## Finding the strain along [0001] under uniaxial stress that gives Zr4WC5 (R-3m) the wanted density

We want the strain along [0001] under uniaxial stress at which Zr4WC5 (R-3m) has a density of 8.11 g/cm³, to within 0.01 g/cm³. To find it we run MACE-MPA-0 in MACE 0.3.16 at several settings. Runs are possible only at -3, -1.5, 0, +1.5 and +3 %.

Our first setting is 0 %. It gives 8.05 g/cm³.

The current result is too low. It helps to recall that stretching a crystal usually lowers its density. Following that, we moved to −1.5 %, with a result of 8.11 g/cm³. That meets the target of 8.11 g/cm³ within the tolerance, so no further runs are needed.